Finding the strain along [100] under uniaxial stress that gives Ta2O5 (Pbam) a wanted density

At which strain along [100] under uniaxial stress does the density of Ta2O5 (Pbam) reach 6.069 g/cm³, within 0.004 g/cm³? This is answered with r2SCAN calculations in VASP 6.6.1. Possible runs are restricted to the settings -2, -1, 0, +1 and +2 %.

We start at 0 % and obtain 6.059 g/cm³. The value so far is too low. Since stretching a crystal usually lowers its density, the next setting should lie on the side that corrects this, so the next run uses -1 %. It gives 6.081 g/cm³. Since -1 % and 0 % are adjacent settings and the target 6.069 g/cm³ lies between their results, the search cannot go further. Neither result is within the tolerance. The closer is 0 %, giving 6.059 g/cm³. A linear estimate between the two places the target at roughly -0.5 %.